Task: find which of 13 crystals that contain aluminium has a band gap of 1.121 eV, within 0.200 eV. The band gap is calculated for one candidate at a time with rSCAN in VASP. Crystal structures come from a prior relaxation with PBE.

Known mean atomic mass for all candidates:

\begin{tabular}{lrr}
\hline
candidate & structure & mean atomic mass (u) \\
\hline
Ti8Al2C3N3 & P3m1 & 32.18 \\
ZnAl2GeC & P3m1 & 40.80 \\
Al3GaO6 & Pm & 24.67 \\
ScAlSb2 & R3m & 78.86 \\
Al2Ga3InN6 & P3m1 & 38.50 \\
AlGaO3 & C2/m & 28.94 \\
ScAlO3 & R32 & 23.99 \\
AlGaInN3 & I4mm & 42.26 \\
ScAlP2 & R3m & 33.47 \\
ScAlBi2 & R-3m & 122.47 \\
Sc2Al2BN5 & R3m & 22.47 \\
ZnBe2Al2Ni & Pm & 32.68 \\
ScAlAs2 & R-3m & 55.45 \\
\hline
\end{tabular}

In earlier results on crystals that contain aluminium, mean atomic masses and band gaps mostly move in opposite directions, a higher mean atomic mass going with a smaller band gap. The search relies on this.

Al3GaO6 comes first and gives 3.810 eV. Next, with a higher mean atomic mass: ScAlSb2 (78.86 u), giving 1.070 eV. This crystal is the one sought, and the search ends.